TaFeSb (half-Heusler): finding the share of Sb replaced by Bi that gives the wanted volume per atom

Here we look for a share of Sb replaced by Bi that brings the volume per atom of TaFeSb (half-Heusler) to 17.305 Å³. The tolerance is 0.040 Å³. The runs use MACE-MPA-0 in MACE. Keep the available settings in mind. They are 0, 25, 50, 75 and 100 %, and nothing in between.

We start at 50 %. The result is 17.470 Å³. That is too high. One run does not tell us which way to go, so we try a second setting, 25 %. It gives 17.301 Å³. That is within the tolerance, so the search stops here. An interpolation between the runs puts exactly 17.305 Å³ at roughly 25.6 %.